Worked example: tuning the minimum direct gap of Ca2SiO4 (Pnma) through the biaxial strain in the (001) plane

Suppose we need Ca2SiO4 (Pnma) with a minimum direct gap of 4.494 eV, within 0.007 eV. Which biaxial strain in the (001) plane achieves this? Calculations with PBEsol in VASP 6.6.1 will tell. Calculations are available only at the following settings: -4.5, -3, -1.5 and 0 %.

At 0 %, the first result is 4.361 eV. Since the opening run sat at an end of the available settings and fell short of the target, the search can move in one direction only. The next candidate is −1.5 %, which yields 4.420 eV. The linear estimate from the last two runs is about −3.4 %. Taking the nearest setting, −3 %, we find 4.464 eV. Drawing a straight line through the last two points gives an estimate of about −4.0 %. We run the nearest setting, −4.5 %, and get 4.493 eV. With this result inside the tolerance, the search ends after four runs.